Here the search runs over crystals, not settings: 10 crystals of space group P3m1, each calculated in turn with SevenNet-0 in SevenNet 0.13.0, until one has a maximum zone-centre phonon frequency without LO shift of 580 cm⁻¹ within 20 cm⁻¹.

From earlier calculations we already know the mean nearest-neighbour distance for each candidate:

| candidate | mean nearest-neighbour distance (Å) |
|---|---|
| Al4GaInN6 | 1.928 |
| Co3Pt2Si3Ge2 | 2.367 |
| MgHg7O8 | 2.211 |
| Si3GeSn2 | 2.495 |
| Cd2AsI | 2.715 |
| Cd2AsCl | 2.645 |
| ZrHfTiO6 | 2.124 |
| Cd2AsBr | 2.669 |
| Zn2SeS | 2.395 |
| HfCdN2 | 2.183 |

For crystals of space group P3m1, earlier results suggest that the maximum zone-centre phonon frequency without LO shift is mostly lower when the mean nearest-neighbour distance is larger. We let this guide the search. We start with Zn2SeS. Its maximum zone-centre phonon frequency without LO shift comes out as 261 cm⁻¹. The result is below the target, so we move to a smaller mean nearest-neighbour distance. The crystal Al4GaInN6, at 1.928 Å, gives 777 cm⁻¹. A straight line through the last two results puts the target at a mean nearest-neighbour distance of about 2.106 Å. Of the crystals left, ZrHfTiO6 (2.124 Å) comes nearest, and it gives 615 cm⁻¹. A linear estimate from the last two results points to a mean nearest-neighbour distance near 2.166 Å. The closest remaining candidate is HfCdN2, at 2.183 Å, which gives 578 cm⁻¹. This crystal meets the target within the tolerance, and the search ends after four runs.